This part records a search among 11 crystals that contain niobium for a formation energy of -1.396 eV/atom, within 0.060 eV/atom. Each candidate was calculated on its own with PBEsol in the unnamed plane-wave code.

For reference, this table shows the mean nearest-neighbour distance of each candidate from earlier calculations.

| candidate | mean nearest-neighbour distance (Å) |
|---|---|
| Nb5C2N3 (P-6m2) | 2.22 |
| LaNbC2 (R-3m) | 2.35 |
| NbMo3N4 (P-6m2) | 2.16 |
| Ti2Nb (Cmcm) | 2.73 |
| NbPtRu2 (P4/mmm) | 2.73 |
| TiTa2NbN4 (Pmm2) | 2.19 |
| Li2TaNbP2F2 (P-6m2) | 2.24 |
| ZrTa8Nb (P-1) | 2.83 |
| Zr2NbC2N (P-3m1) | 2.27 |
| Sr2TiNbO6 (I4/m) | 2.11 |
| NbW2Si6 (Fmmm) | 2.62 |

In my earlier results for crystals that contain niobium, those with a larger mean nearest-neighbour distance mostly also have a higher formation energy. I used this to guide the choice, but only within crystals that contain niobium.

First I calculated Ti2Nb and got 0.087 eV/atom.

That is too high, so I moved to a crystal with a smaller mean nearest-neighbour distance: Li2TaNbP2F2, at 2.24 Å. It gave -1.100 eV/atom.

Following a straight line through the last two results leads to a mean nearest-neighbour distance of about 2.12 Å. I ran Sr2TiNbO6, the nearest remaining candidate at 2.11 Å, and obtained -3.117 eV/atom.

From a linear estimate through the last two results, the target lies near a mean nearest-neighbour distance of 2.22 Å. The closest remaining candidate is Nb5C2N3, at 2.22 Å. It gave -0.918 eV/atom.

The last two results place the target at a mean nearest-neighbour distance of about 2.20 Å on a straight line. Nearest among the remaining crystals is TiTa2NbN4 (2.19 Å), which gave -1.399 eV/atom.

With this result within the tolerance, the search is over after five runs, and this is the crystal I was after.